Finding a crystal with a given effective hole mass among crystals that contain phosphorus

The task: find one of 13 crystals that contain phosphorus whose effective hole mass is 0.172 mₑ, within 0.009 mₑ. We calculate candidates one by one with r2SCAN+D3(BJ)-ATM in the unnamed code.

Earlier work gives us the minimum direct gap for all candidates. The table collects them.

```
candidate	minimum direct gap (eV)
P4S3O3 (C2)	2.64
CaCdSn2P4 (I-4)	1.17
Al7AsP6 (Cm)	2.13
In4AsP3 (P3m1)	0.81
In7AsP6 (Cm)	0.92
GaAlP2 (P3m1)	2.09
AlIn3P4 (P-43m)	1.76
GaP (wurtzite)	1.77
Al6As5P (P31m)	2.42
SrCdSn2P4 (I-4)	0.53
GaIn4P5 (R3m)	0.92
ZnAlPS (R3m)	2.64
Al2GaIn2P5 (R3m)	1.54
```

Among crystals that contain phosphorus, a larger minimum direct gap mostly goes with a larger effective hole mass, as earlier results show. This guides our next pick.

Candidate one is CaCdSn2P4. The calculation gives 0.331 mₑ. Too high. In4AsP3 has a smaller minimum direct gap, 0.81 eV. Its result is 0.170 mₑ. This is the crystal we are looking for, so the search ends.